## Finding the biaxial strain in the (001) plane that gives Al2SbAs (P-4m2) the wanted density

The task here is to find the biaxial strain in the (001) plane at which Al2SbAs (P-4m2) has a density of 3.861 g/cm³, allowing 0.008 g/cm³ either way. The calculations use PBE in GPAW 26.7.0. I can only run the calculation at the following settings: -2, -1, 0, +1 and +2 %.

A run at -2 % comes first, and it yields 3.983 g/cm³. My result is too high at this point. Since stretching a crystal usually lowers its density, the next setting should be 0 %. It gives 3.896 g/cm³.

A linear estimate based on the last two runs gives about +0.8 %. Since +1 % is the nearest setting available, I run it and find 3.856 g/cm³. That is close enough to the target of 3.861 g/cm³, and I stop after three runs.